Calculations with PBE in VASP 6.6.1 are used to determine the biaxial strain in the (0001) plane at which the minimum direct gap of SiO2 (P3_121) equals 5.907 eV, within a tolerance of 0.006 eV. Runs are available at -1.5, -0.75, 0, +0.75 and +1.5 % and at no other settings.

At +0.75 %, the calculation yields 5.938 eV. Too high so far. To find out which way the value moves, we try +1.5 % and obtain 5.905 eV.

This result lies within the tolerance of the target, and the search ends here. Exactly 5.907 eV would be expected at about +1.455 %, by interpolation between the runs.